Task: find the pressure at which the mean nearest-neighbour distance of NiAs (NiAs type) reached 2.4014 Å, within 0.0030 Å. Calculations were run with PET-OMat-S in UPET. The runs were limited to 0, 2.5, 5, 7.5 and 10 GPa. No other settings were possible.

Started at 0 GPa. Result: 2.4427 Å. So far the result was too high. It is known that pressure usually brings the atoms closer together. On that basis 5 GPa was chosen next. It gave 2.4157 Å. From a straight line through the last two points, the target lay at about 7.6 GPa. At 7.5 GPa, the nearest available setting, the result was 2.4032 Å. The search ended here, since the result was inside the tolerance. Total: three runs.